Which of the crystals of space group I4mm comes closest to a target maximum zone-centre phonon frequency without LO shift

To find a crystal among 15 crystals of space group I4mm with a maximum zone-centre phonon frequency without LO shift of 688.9 cm⁻¹ (within 20.0 cm⁻¹), I calculated candidates one at a time using SevenNet-0 in SevenNet. From earlier calculations, the volume per atom of each candidate is already known:

```json
[
  {"candidate": "ScIrSi3", "volume per atom (Å³)": 16.1},
  {"candidate": "ZrGe2SnO6", "volume per atom (Å³)": 13.9},
  {"candidate": "Sr3HfTiO7", "volume per atom (Å³)": 14.2},
  {"candidate": "GdMn2AlAs", "volume per atom (Å³)": 16.8},
  {"candidate": "Sr2CaHf2O7", "volume per atom (Å³)": 14.7},
  {"candidate": "SnPbSO2", "volume per atom (Å³)": 16.8},
  {"candidate": "SmMn2AlAs", "volume per atom (Å³)": 17.1},
  {"candidate": "YScInN3", "volume per atom (Å³)": 13.2},
  {"candidate": "HfTiGe2O6", "volume per atom (Å³)": 13.3},
  {"candidate": "LaMgInO4", "volume per atom (Å³)": 13.0},
  {"candidate": "Sr2ScS3F", "volume per atom (Å³)": 24.6},
  {"candidate": "BaTa2Al2Pb3O12", "volume per atom (Å³)": 12.7},
  {"candidate": "HfTa2Nb2N5", "volume per atom (Å³)": 11.1},
  {"candidate": "LuMgAlO4", "volume per atom (Å³)": 11.1},
  {"candidate": "CuRh2Mo2", "volume per atom (Å³)": 14.6}
]
```

Among crystals of space group I4mm, a larger volume per atom mostly goes with a lower maximum zone-centre phonon frequency without LO shift, at least in earlier results. That is a useful guide here. The first candidate is SnPbSO2, and its maximum zone-centre phonon frequency without LO shift comes out as 510.1 cm⁻¹. That is too low, so a crystal with a smaller volume per atom comes next: Sr3HfTiO7, whose volume per atom is 14.2 Å³. It gives 695.3 cm⁻¹. Close enough: this is the crystal that was wanted.